Which of 12 crystals of four elements has a density of states near the Fermi level of 0.631 states/eV per atom, within 0.020 states/eV per atom? The density of states near the Fermi level is computed one candidate at a time with BLYP in VASP. The structures were relaxed with r2SCAN beforehand.

The mean atomic mass is already known for each candidate:

| candidate | structure | mean atomic mass (u) |
|---|---|---|
| Al3NiCuRu | Amm2 | 50.7 |
| Hf2Nb2CN3 | P4mm | 74.6 |
| Al3NiCuRh | Amm2 | 51.0 |
| BaZrFe2O6 | P4/mmm | 43.6 |
| Al3CoNiCu | Amm2 | 43.7 |
| Al3NiCuPt | Amm2 | 66.4 |
| BaHfFe2O6 | P4/mmm | 52.4 |
| NiCu4AgSn2 | Pm | 82.3 |
| In4SbPN2 | Cm | 80.0 |
| Al2In2As3N | Amm2 | 65.3 |
| Zr2Nb2CN3 | P4mm | 52.8 |
| TiMoSiC | R3m | 46.0 |

The choice uses a trend from earlier results for crystals of four elements: where the mean atomic mass is higher, the density of states near the Fermi level is mostly lower.

Al3NiCuRh goes first and gives a density of states near the Fermi level of 0.352 states/eV per atom. Fell short. Next, BaZrFe2O6, whose mean atomic mass is lower at 43.6 u, gives 0.641 states/eV per atom. So this one matches 0.631 states/eV per atom, and the search ends here.